Using CP2K 2026.2 at the PBE level, we calculate the effective electron mass of 11 crystals that contain niobium one at a time until a value of 0.955 mₑ, within 0.090 mₑ, is found. For each candidate, the band gap is already available from earlier calculations and is reported below.

```
candidate	structure	band gap (eV)
NbVO5	Pmn2_1	1.7
NbCuO3	R3c	0.9
NbInO4	Cmmm	1.9
Sc2TaNbO8	C2	3.3
TaNbSb2O10	P1	1.7
ScNbPb2O6	P4/mmm	1.3
Li3NbTe3S	R3m	1.5
ScNbO4	Pmc2_1	3.1
Li2NbOF5	P3_1	4.1
YNbGe2O8	I-4	2.7
K2TaNbO6	Fm-3m	1.7
```

For crystals that contain niobium, earlier data suggest that the effective electron mass is mostly larger where the band gap is larger, which is used to direct the search.

The first candidate, NbVO5, gives an effective electron mass of 1.587 mₑ. As this exceeds the target, a crystal with a smaller band gap is chosen next: Li3NbTe3S, with 1.5 eV, which gives 1.303 mₑ. Joining the two most recent results with a straight line indicates a band gap of roughly 1.3 eV. ScNbPb2O6, at 1.3 eV, is the closest remaining choice and returns 0.438 mₑ. On the basis of the results obtained and the rule guiding the search, the sought crystal is expected to have a band gap between 1.3 eV and 1.5 eV. None of the remaining untested candidates falls within this interval, and the search therefore ends without a match after three runs. The closest result was obtained for Li3NbTe3S, at 1.303 mₑ.